At which biaxial strain in the (001) plane does the in-plane stress of GeO2 (Pbcn) reach -7.58 GPa, within 0.70 GPa? PET-MAD-S 1.6+D3(BJ) calculations in UPET answer this. The answer is limited to the computed settings, which are -1.5, -0.75, +0.75 and +1.5 %.

The search begins at +0.75 % with a result of 3.36 GPa. The value so far is too high. Since more stretching needs more tensile stress, the next run uses -1.5 %, which gives -7.66 GPa. The result lies within the tolerance, and the search stops here.